Target volume per atom for Mn3CoSi4 (R3): search over pressure

For Mn3CoSi4 (R3), the pressure giving a volume per atom of 10.73 Å³ within 0.02 Å³ is located by calculations with CHGNet 0.3.0 in the chgnet package. Calculations are available only at the following settings: 0, 2, 4 and 8 GPa.

The search starts at 4 GPa, with a result of 10.93 Å³. It is known that pressure lowers the volume per atom. As the value was too high, the search moved to 8 GPa, and the result was 10.73 Å³. This is within the tolerance, and the search was stopped after two runs.